**Finding the strain along [001] under uniaxial stress that gives Cs2MgH2F2 (I4/mmm) a chosen mean nearest-neighbour distance**

At which strain along [001] under uniaxial stress does the mean nearest-neighbour distance of Cs2MgH2F2 (I4/mmm) reach 2.248 Å, to within 0.001 Å? Calculations with LDA in SIESTA 5.4.2 are used to find out. Only the settings -3, -1.5, 0, +1.5 and +3 % are available for calculation.

We begin at -1.5 %, which gives 2.255 Å. The value so far is too high. Since stretching a crystal usually moves its atoms apart, the next setting to try is -3 %, which gives 2.248 Å. The value lies inside the tolerance, so the search finishes with two runs.